## Finding the pressure that gives LaHfNO2 (Pmma) a wanted density

The aim is to find the pressure at which LaHfNO2 (Pmma) has a density of 8.88 g/cm³, to within 0.03 g/cm³. Runs are made with r2SCAN in VASP 6.6.1. The calculations are limited to 0, 3, 6, 9 and 12 GPa, and no other settings are possible.

The first run, at 0 GPa, gives 8.62 g/cm³. So far the result is too low. From physics we know that pressure raises the density. Following that, the next run is at 6 GPa, which gives 8.89 g/cm³. Since this lies within the tolerance, the setting is accepted and the search ends. An interpolation of the runs gives about 5.78 GPa for exactly 8.88 g/cm³.